### Dependence of the density of Li2AgGe (R-3m) on pressure

At what pressure does the density of Li2AgGe (R-3m) reach 5.562 g/cm³ within 0.020 g/cm³? Runs with r2SCAN in the unnamed plane-wave code settle this. Calculations are available only at 0, 1.5, 3 and 6 GPa, so the answer must be chosen from these settings.

The search begins at 0 GPa with a value of 5.308 g/cm³. Because pressure raises the density, a value that is too low calls for a move to 3 GPa. That setting gives 5.564 g/cm³. This meets the target of 5.562 g/cm³ within the tolerance, and no further runs are needed.